## Searching among crystals of space group Fmm2 for a chosen density

The task is to pick out, from 11 crystals of space group Fmm2, one that has a density of 4.159 g/cm³ within 0.200 g/cm³. We calculate the density for a single candidate at a time with MACE-MPA-0, run in MACE 0.3.16.

The following table lists the candidates together with their mean atomic mass, which is already known.

\begin{tabular}{lr}
\hline
candidate & mean atomic mass (u) \\
\hline
Si3Sn & 50.7 \\
Nb2WMo2 & 112.3 \\
Al2Ga2PN3 & 33.3 \\
Nb4C3N & 52.7 \\
CdCu2SnSe2S2 & 72.5 \\
Rb2Ti2Cu2P3N & 50.1 \\
Ca2Ti2SO5 & 28.8 \\
Mg2ZnHgTe2S2 & 79.2 \\
FeCu2SnSe4 & 77.2 \\
SrCuGe3 & 73.8 \\
TiAl5AgW2 & 73.1 \\
\hline
\end{tabular}

Earlier results for crystals of space group Fmm2 show that those with a higher mean atomic mass mostly have a higher density as well, and we can use this to guide our choice. A first calculation for Nb4C3N gives 7.566 g/cm³. Since the result is too high, the next candidate should have a lower mean atomic mass. Ca2Ti2SO5, at 28.8 u, gives 3.316 g/cm³. From a linear estimate based on the last two results, the target lies at a mean atomic mass of about 33.5 u. Among those left, Al2Ga2PN3 is nearest (33.3 u) and gives 4.196 g/cm³. Since this result falls within the tolerance, we have found the crystal that matches 4.159 g/cm³, after three runs.